## A numerical search through films that contain calcium for a wanted band gap

The question is which of 11 films that contain calcium has a band gap of 2.025 eV, within 0.100 eV. I calculate the band gap for one candidate at a time with PBEsol in the unnamed code. The table below lists the mean nearest-neighbour distance of each candidate, taken from earlier calculations.

```
candidate        crystal structure                     film  mean nearest-neighbour distance (Å)
CaWO4(101)                  I4_1/a                    9.5 Å                                1.875
CaCu2O3(100)                  Pmmn                    8.1 Å                                1.902
BaCaLi4(10-10)                   –  11 Å, Ba at the surface                                3.139
CaFe2As2(100)               I4/mmm                    5.9 Å                                2.411
CaSnO3(10-11)                  R-3                    9.1 Å                                2.061
CaFeSO(11-20)               P6_3mc                    5.6 Å                                2.004
Sr2Ca2Bi2O(100)               Imm2                    4.8 Å                                2.675
CaMg2Sb2(10-11)              P-3m1                    7.1 Å                                2.813
Ca2PN3(001)                   Cmce                   11.2 Å                                1.874
CaC2(001)                   I4/mmm                    6.3 Å                                1.668
Ca2SnO4(100)                  Pbam                    5.7 Å                                2.108
```

Earlier results for films that contain calcium show that those with a larger mean nearest-neighbour distance mostly have a smaller band gap. I use this to guide the choice of the next candidate.

For the first candidate, CaFe2As2(100), the result is 0.000 eV. Since the result falls short of the target, I choose CaC2(001), with a smaller mean nearest-neighbour distance of 1.668 Å. It yields 1.956 eV. With this crystal the target is met, and I end the search after two runs.